### Finding the biaxial strain in the (110) plane that gives GaN (zinc blende) a chosen volume per atom

In this search, the setting that changes is the biaxial strain in the (110) plane, and the goal is a volume per atom of 11.55 Å³ for GaN (zinc blende), within 0.03 Å³. All runs use PBEsol in VASP 6.6.1. The calculations can only be carried out at a fixed set of settings, namely 0, +1, +2 and +3 %.

Starting at +3 %, the calculation returns 11.88 Å³. With the current result too high, physics offers a clear hint: stretching a crystal usually gives it more volume. Following that hint, the search moves to +2 %, which gives 11.70 Å³.

If the result changed in a straight line, the target would lie at about +1.2 %. The run at +1 %, the nearest available setting, gives 11.53 Å³. This result is within the tolerance, which brings the search to an end.